Which of 10 crystals that contain tellurium has a density of states near the Fermi level of 0.34 states/eV per atom, within 0.01 states/eV per atom? We calculate the density of states near the Fermi level with revTPSS in VASP, one candidate at a time. The structures were not relaxed with the method used for these calculations. They come from an earlier relaxation with PBE+D3(BJ). We already have the mean atomic mass for each crystal, as follows.

```
candidate   structure  mean atomic mass (u)
TaMoTe2S2       P-6m2                    99
HfSnTe4         P-3m1                   135
MoSnTe2Se2       P3m1                   105
ReTeS             R3m                   115
NiTe2        P6_3/mmc                   105
TaSnTe2S2       P-6m2                   103
LaLuTe6          Amm2                   135
HfTe2       CdI2 type                   145
TaNbTe2S2       P-6m2                    99
TaWTe2S2        P-6m2                   114
```

We can use a trend from earlier results for crystals that contain tellurium: those with a higher mean atomic mass mostly show a lower density of states near the Fermi level.

We start with NiTe2, which gives 0.50 states/eV per atom.

The result is too high. Going to a higher mean atomic mass leads us to ReTeS (mean atomic mass 115 u), with a result of 0.59 states/eV per atom.

ReTeS does not follow the rule of thumb, since its result lies further from the target. So the mean atomic mass is not all that counts, and the search continues. Because the last result is too high, the next choice is HfSnTe4, a crystal with a higher mean atomic mass (135 u). It gives 0.34 states/eV per atom.

With this result inside the tolerance, the search stops here, after three runs.